**Picking one of the crystals that contain oxygen by its Debye temperature**

Which of 8 crystals that contain oxygen has a Debye temperature of 451.55 K, within 9.00 K? We calculate the Debye temperature with PBEsol in VASP, one candidate at a time.

Here are the values of volume per atom for the candidates, known from earlier calculations.

```
candidate             volume per atom (Å³)
Na2GaH4ClO4 (P4/nmm)                12.054
KLi2AsO4 (I-42m)                    12.423
YAsO4 (I4_1/a)                      11.583
Cs2ZnS2O6 (R-3m)                    16.531
Ca4S3O (Pm-3m)                      20.568
Sn3PbO8 (Immm)                      12.680
Ba4S3O (Pm-3m)                      29.496
LaY2Cu3O6 (C2/m)                    15.909
```

We can use what earlier results tell us about crystals that contain oxygen. In these, the ones with a larger volume per atom mostly have a lower Debye temperature, and this steers the search. The search opens with Cs2ZnS2O6, whose calculated Debye temperature is 272.64 K. The result is below the target. We therefore move to a smaller volume per atom and try YAsO4 (11.583 Å³), which gives 538.52 K. A linear estimate from the last two results suggests a volume per atom of roughly 13.202 Å³. Sn3PbO8, with 12.680 Å³, is the nearest candidate left, and its result is 446.23 K. That makes this crystal the one we wanted, and the search is done.